We seek, among 15 crystals of four elements, a crystal whose effective electron mass equals 0.630 mₑ to within 0.070 mₑ. Each candidate is computed in turn with PBE in the unnamed code. Previously calculated values of the minimum direct gap for all candidates are collected in the table that follows.

| candidate | structure | minimum direct gap (eV) |
|---|---|---|
| BaHfAl2O6 | P4/mmm | 2.565 |
| TaNb2AsO10 | Amm2 | 3.103 |
| ZrTi2Pb3O9 | P4mm | 2.893 |
| Y2ScInN4 | R-3m | 1.521 |
| Ba4CaZr5O15 | Cmmm | 3.334 |
| CaCdPF | P4/nmm | 1.141 |
| LiH2ClO | Cmcm | 5.385 |
| KLuTi2O6 | Amm2 | 2.904 |
| Y2ScAlN4 | R-3m | 1.315 |
| AlGa3In2P6 | P3m1 | 0.666 |
| LaGaB2O6 | R3 | 3.664 |
| Zr2GeSnO8 | I-42m | 2.445 |
| Zn2Cd2Te3Se | R3m | 0.426 |
| ZnBe3Hg2Te6 | P3m1 | 0.579 |
| MgZnCd2O4 | P3m1 | 0.413 |

Within crystals of four elements, previous results link a larger minimum direct gap mostly to a larger effective electron mass. The next candidate is chosen with this in mind.

First in line is Ba4CaZr5O15, with an effective electron mass of 0.519 mₑ.

A larger minimum direct gap is needed, and LaGaB2O6 (3.664 eV) is calculated next, returning 0.661 mₑ.

With this, the crystal sought is found after two runs.